## Determination of the biaxial strain in the (100) plane required for a target volume per atom in KLiSnN2 (P-4m2)

Calculations at the PBEsol level with SIESTA 5.4.2 were used to find the biaxial strain in the (100) plane for which the volume per atom of KLiSnN2 (P-4m2) equals 17.105 Å³ to within 0.030 Å³. Runs can be performed only at the settings -1, -0.5, 0, +0.5 and +1 %, and no intermediate values are accessible.

At +0.5 %, a value of 17.437 Å³ was obtained. The value obtained so far was too high. Since stretching a crystal usually gives it more volume, the search moved to 0 %, which gave 17.308 Å³. The target is reached at about -0.79 % according to a straight line through the last two results. At -1 %, the closest available setting, 17.048 Å³ was found. The target lies between the results at -1 % and 0 %, so -0.5 % was chosen next. It gave 17.175 Å³. Although the target of 17.105 Å³ is bracketed by the results for the neighbouring settings -1 % and -0.5 %, both deviate from it by more than the tolerance. The best agreement is found for -1 %, with 17.048 Å³. By linear interpolation, the target would be reached at roughly -0.78 %.